This entry follows a search through 9 crystals with the rock-salt structure for a lattice parameter a of 5.228 Å, within 0.030 Å. Each candidate is calculated in turn with MACE-MPA-0, using MACE. The candidates and their known values of mean atomic mass are listed below.

| candidate | mean atomic mass (u) |
|---|---|
| BAs | 42.9 |
| PrP | 85.9 |
| YAs | 81.9 |
| GaP | 50.3 |
| GeSe | 75.8 |
| AlP | 29.0 |
| SiGe | 50.4 |
| LiBr | 43.4 |
| InP | 72.9 |

Earlier results for crystals with the rock-salt structure show that those with a higher mean atomic mass mostly have a larger lattice parameter a. This helps decide which candidate to try next.

A first calculation for BAs gives a lattice parameter a of 4.665 Å.

The result is below the target, so the next candidate should have a higher mean atomic mass. GeSe, with 75.8 u, comes out at 5.662 Å.

That is too high, so next comes a crystal with a lower mean atomic mass: SiGe, at 50.4 u. It gives 5.234 Å.

So this is the crystal we were looking for.